For GaIn4Sb4As (R-3m), the pressure is varied until the lattice parameter c equals 50.976 Å within 0.020 Å. Each run uses LDA in CP2K 2026.2. The settings at which a run can be performed are 0, 0.5, 1 and 2 GPa, and no intermediate values are available.

Starting point: 1 GPa, with a result of 51.182 Å.

The current value is too high. Since pressure usually shortens the lattice parameters, the next run moves to 2 GPa, which gives 50.972 Å. That lies within the tolerance, so no further run is needed. Total: two runs.